This part searches for a value of the biaxial strain in the (010) plane that brings the band gap of Ge2SiN4 (P2_1/m) to 2.71 eV. Results within 0.04 eV count as a match. The method is PBEsol, and the program is VASP 6.6.1. Results can be computed for 0, +1, +2 and +3 %, but not for any other setting.

At +2 %, the first run gives 2.44 eV. The first result is too low. It is not yet clear which way to go. To find out, a run at 0 % follows. It gives 2.89 eV. I drew a straight line through the last two results. It meets the target at about +0.8 %. The nearest setting is +1 %, which gives 2.70 eV. This is within the tolerance. The search is complete.

All runs are collected in the following table. They appear in the order in which they were done.

| strain (%) | band gap (eV) |
|---|---|
| 2 | 2.44 |
| 0 | 2.89 |
| 1 | 2.70 |